# Finding the pressure that gives Mo (bcc) the wanted lattice parameter a

This entry tracks the search for the pressure that brings the lattice parameter a of Mo (bcc) to 3.1010 Å, within 0.0010 Å, using PBEsol calculations in Quantum ESPRESSO 7.5. Keep in mind that results exist only at 0, 2.5, 5 and 7.5 GPa.

A first calculation at 0 GPa comes out at 3.1269 Å. The value so far is too high. Since pressure usually shortens the lattice parameters, the next setting to try is 5 GPa, which gives 3.1091 Å. Going by a straight line through the last two runs, the target should be at about 7.3 GPa. Running at the nearest setting, 7.5 GPa, gives 3.1007 Å. This lands within the tolerance around the target of 3.1010 Å, so no further runs are needed.